We want the pressure at which LaBO3 (Pnma) has a lattice parameter b of 5.099 Å. A tolerance of 0.006 Å is allowed. The runs use SevenNet-0 in SevenNet 0.13.0. Runs are possible only at 0, 1.5, 3 and 6 GPa.

At 0 GPa, the first run gives 5.144 Å.
The current result is too high. We know that pressure usually shortens the lattice parameters. So we move to 3 GPa. The result there is 5.110 Å.
The value moved the right way. It is still short of the target. At 6 GPa, further on, it is 5.081 Å.
Result: no setting works. 3 GPa and 6 GPa sit next to each other and bracket 5.099 Å. Neither is close enough. The nearest is 3 GPa at 5.110 Å. Interpolating linearly between them gives about 4.1 GPa.